At which biaxial strain in its plane would the net spin moment per atom of TaNb2VS8 (single layer) come to 0.17 μB, within 0.01 μB? We answered this with PBE runs in VASP. The search was limited to the settings for which runs were possible, namely -2.4, -1.2, 0, +1.2 and +2.4 %.

A first run at 0 % gave 0.13 μB. The result fell short of the target. To find the direction, a second run followed at -2.4 %, which gave 0.08 μB.

From a straight line through the last two points, the target lay at about +1.9 %. The run at +2.4 %, the nearest setting, gave 0.17 μB. This was within the tolerance, and the search ended after three runs.